# Biaxial strain in the (001) plane required for a given in-plane stress of MnCo2Si (Heusler)

Calculations with PET-OMat-S in UPET determine which biaxial strain in the (001) plane brings the in-plane stress of MnCo2Si (Heusler) to 2.181 GPa, within 0.400 GPa. Only the settings -1.6, -0.8, +0.8 and +1.6 % are accessible to the calculations.

A first calculation at -1.6 % gives -3.461 GPa.

So far the result is too low. It is known that more stretching needs more tensile stress. The next setting is therefore +0.8 %, and it yields 1.921 GPa. That lies within the tolerance, so no further run is needed. Total: two runs.